This section looks for the strain along [1-100] under uniaxial stress at which the volume per atom of WMoO4 (P-6m2) comes to 11.567 Å³ (to within 0.006 Å³). The calculations use PBE+D3(BJ) in VASP. The choice of settings is limited to -1, -0.5, 0, +0.5 and +1 %, and no further values can be calculated.

The search starts at 0 %. The result there is 11.503 Å³.

The current value is too low. It is known that stretching a crystal usually gives it more volume, so the appropriate next step is +1 %, for which the value is 11.566 Å³.

Since this is close enough to 11.567 Å³, the search ends at this point.